Using tblite with GFN1-xTB, several runs were made to find the strain along [010] under uniaxial stress at which AlGaAsP (Pm) has a mean nearest-neighbour distance of 2.388 Å, allowing a difference of 0.001 Å. No settings other than -4.5, -3, -1.5 and 0 % can be used in the calculations.

The first run, at -1.5 %, gives 2.399 Å. The current result is too high. From physics it is known that stretching a crystal usually moves its atoms apart. Following this, the next run used -4.5 % and gave 2.388 Å. This is within the tolerance of the target, so the search ends here.